### The mean nearest-neighbour distance of MgCl2 (CdI2 type) as a function of the biaxial strain in the (0001) plane

The question here is which biaxial strain in the (0001) plane brings the mean nearest-neighbour distance of MgCl2 (CdI2 type) to 2.527 Å within 0.001 Å, and we address it with rVV10 in the unnamed plane-wave code. Only the settings 0, +0.5, +1 and +1.5 % were available for the calculations, and any answer must be drawn from them.

The first run, at 0 %, gives 2.522 Å.

The value so far was too low. Because stretching a crystal usually moves its atoms apart, the next run used +0.5 %, which gave 2.527 Å. The result falls within the tolerance, which ends the search after two runs.